# Picking out one of the crystals of space group Pmn2_1 by its formation energy

Among 14 crystals of space group Pmn2_1, I'm looking for one whose formation energy comes to −3.20 eV/atom, within 0.08 eV/atom. Method: LDA in SIESTA, one candidate per run. The table lists the mean nearest-neighbour distance of each candidate, known from previous calculations.

```json
[
  {"candidate": "WMoTe4", "mean nearest-neighbour distance (Å)": 2.738},
  {"candidate": "Li2CdSiO4", "mean nearest-neighbour distance (Å)": 1.773},
  {"candidate": "WMoSe4", "mean nearest-neighbour distance (Å)": 2.541},
  {"candidate": "TiNiGe2", "mean nearest-neighbour distance (Å)": 2.428},
  {"candidate": "WMoS4", "mean nearest-neighbour distance (Å)": 2.396},
  {"candidate": "Cu2HgSiS4", "mean nearest-neighbour distance (Å)": 2.219},
  {"candidate": "Pt2SiGe", "mean nearest-neighbour distance (Å)": 2.459},
  {"candidate": "TaNbO5", "mean nearest-neighbour distance (Å)": 1.886},
  {"candidate": "Cd2TeSe", "mean nearest-neighbour distance (Å)": 2.664},
  {"candidate": "NbCo2MoSi2", "mean nearest-neighbour distance (Å)": 2.343},
  {"candidate": "ZrWSe4", "mean nearest-neighbour distance (Å)": 2.580},
  {"candidate": "Pd2SiGe", "mean nearest-neighbour distance (Å)": 2.457},
  {"candidate": "ZrPtSi2", "mean nearest-neighbour distance (Å)": 2.561},
  {"candidate": "HfWSe4", "mean nearest-neighbour distance (Å)": 2.573}
]
```

Earlier results for crystals of space group Pmn2_1 show that those with a larger mean nearest-neighbour distance mostly have a higher formation energy as well. That guides which candidate to try.

The first run is for NbCo2MoSi2: −0.71 eV/atom. Too high. Going to a smaller mean nearest-neighbour distance, I picked TaNbO5 (1.886 Å), which gives −3.15 eV/atom. That matches the target of −3.20 eV/atom, and the search is done after two runs.